Target density for Mn3Co3Pt2 (P4mm): a scan over strain along [110] under uniaxial stress

The target is a density of 11.60 g/cm³ for Mn3Co3Pt2 (P4mm), with a tolerance of 0.01 g/cm³. The setting varied is the strain along [110] under uniaxial stress. Each run uses PET-OMat-S in UPET. Runs were possible only at the settings -2.4, -1.2, 0, +1.2 and +2.4 %.

At -2.4 %, the calculation yields 11.67 g/cm³. The value obtained so far is too high. Since stretching a crystal usually lowers its density, the search moves to 0 %. This run gives 11.54 g/cm³. By a linear estimate, the target lies at roughly -1.1 %. The run is made at -1.2 %, the nearest available setting. It returns 11.60 g/cm³. This is close enough to the target value of 11.60 g/cm³. The search therefore ends.